Can one of 11 crystals that contain phosphorus reach a Debye temperature of 337.28 K? A match within 10.00 K counts. We test candidates one after another with PET-OMat-S, run in UPET.

Past calculations have worked out the volume per atom for each of these crystals. The table below collects them.

| candidate | structure | volume per atom (Å³) |
|---|---|---|
| AlIn5P6 | Pm | 25.4 |
| TaNbP2 | Imm2 | 16.0 |
| Al2InAsP2 | P3m1 | 23.5 |
| Ga4Sb3P | P-43m | 27.6 |
| Li2TaPO6 | R3 | 9.1 |
| AlGa2Sb2P | P3m1 | 27.0 |
| Nb4BP2N | P-3m1 | 14.0 |
| Ti4P2IBr | P-6m2 | 18.1 |
| LiLaGeP2 | Pmmm | 19.4 |
| Al3Ga2InP6 | P3m1 | 21.7 |
| In5Sb4P | R3m | 34.5 |

Earlier results give a useful hint, at least for crystals that contain phosphorus. The volumes per atom and Debye temperatures mostly move in opposite directions. So a candidate with a larger volume per atom likely has a lower Debye temperature.

1. For In5Sb4P, the first candidate, the Debye temperature is 190.65 K.
2. That falls short. Next is Ga4Sb3P, whose volume per atom is smaller at 27.6 Å³. The calculation yields 268.76 K.
3. A linear estimate puts the ideal volume per atom at about 21.5 Å³. Among those left, Al3Ga2InP6 is nearest with 21.7 Å³. It gives 427.71 K.
4. A linear estimate points to a volume per atom near 25.1 Å³. The nearest remaining candidate is AlIn5P6, with 25.4 Å³. Its result is 313.27 K.
5. Draw a straight line through the last two points. It reaches the target at a volume per atom of roughly 24.6 Å³. Al2InAsP2, at 23.5 Å³, is the closest match left. It gives 373.94 K.

The search has not found the crystal it was after. Its volume per atom should be between 23.5 Å³ and 25.4 Å³, judging by the results so far and by the rule that steered the search. None of the candidates not yet tried lies there. The nearest result was for AlIn5P6, at 313.27 K.